Finding the strain along [110] under uniaxial stress that gives Li2AlRh (F-43m) the wanted Fermi velocity

I want to know at which strain along [110] under uniaxial stress the Fermi velocity of Li2AlRh (F-43m) comes to 8.15 ×10⁵ m/s, within 0.02 ×10⁵ m/s. To find out, I run SCAN calculations in GPAW 26.7.0. All structures come from an earlier relaxation with r2SCAN. I can only run the calculation at the following settings: 0, +1.2, +2.4 and +3.6 %.

My first run is at 0 %. The result is 8.25 ×10⁵ m/s. My first run used a setting at the end of the range, and its value came out too high. Only settings on one side remain, so I try +2.4 % next, which gives 8.06 ×10⁵ m/s. The linear estimate from the last two runs puts the target at about +1.3 %. The nearest setting I can use is +1.2 %, and there I get 8.16 ×10⁵ m/s. With this I have reached 8.15 ×10⁵ m/s within the tolerance, after three runs in all.